We looked for a volume per atom of 26.663 Å³, within 0.700 Å³, among 10 crystals that contain silicon. One candidate at a time was calculated with MS1 in VASP.

For all candidates, the mean atomic mass is known in advance, as listed below.

\begin{tabular}{lrr}
\hline
candidate & structure & mean atomic mass (u) \\
\hline
CdCu2SiTe4 & I-42m & 97 \\
Be2SiSnSb4 & I-4 & 81 \\
Si3GeSn2N8 & Cc & 36 \\
Ca3SiO & Imma & 33 \\
Cd2SiGeP4 & I-4 & 56 \\
SiGeN2O & P2\_1 & 29 \\
Be2SiSnSb2As2 & P1 & 70 \\
Si9Sn & I-4 & 37 \\
Sr6Si2SO & C2/m & 63 \\
CdAu2SiTe4 & I-42m & 131 \\
\hline
\end{tabular}

In earlier results for crystals that contain silicon, crystals whose mean atomic mass is higher mostly have a larger volume per atom. We rely on this trend when selecting candidates.

SiGeN2O was calculated first and gave a volume per atom of 12.824 Å³.

The last result fell short of the target. We therefore moved to a higher mean atomic mass and calculated CdCu2SiTe4 (97 u), obtaining 27.602 Å³.

A linear estimate from the last two results places the target near a mean atomic mass of 93 u. The closest remaining candidate is Be2SiSnSb4 (81 u), which gave 26.414 Å³.

It is therefore the crystal that was looked for. The search required three runs.